The aim is to find the thickness of a film with (110) faces that brings the mean nearest-neighbour distance of In2PN (Pmc2_1) to 2.183 Å, within a tolerance of 0.002 Å. The calculations are carried out with PBEsol in the unnamed plane-wave code. Only the settings 6.6, 10, 13.3 and 16.6 Å were available for the calculations.

The series began at 16.6 Å, with a result of 2.232 Å. Because the first run was made at the extreme setting and its result was too high, the search can proceed in one direction only. The run at 13.3 Å followed and gave 2.223 Å.

The target was approached but not reached. The next run was therefore made further along, at 6.6 Å, and it gave 2.183 Å. The target is thus met within the tolerance, and the search concludes.

All runs mentioned so far are summarised below, in the order they were made.

```
thickness (Å),mean nearest-neighbour distance (Å)
16.6,2.232
13.3,2.223
6.6,2.183
```